The biaxial strain in the (010) plane at which GaInSbP (Pmm2) reaches a given strain normal to the plane

At what biaxial strain in the (010) plane does the strain normal to the plane of GaInSbP (Pmm2) come to −0.907 %, within 0.100 %? This is answered by calculations with PBEsol, carried out in VASP. Calculations exist at -1.6, -0.8, +0.8 and +1.6 %. Settings in between were not run.

A first run is made at +0.8 %. It gives −0.485 %. We know that a crystal that is stretched in a plane usually gets thinner across it. With the value so far too high, the next run is placed at +1.6 %. It gives −0.932 %. Since this falls within the tolerance, the search is complete.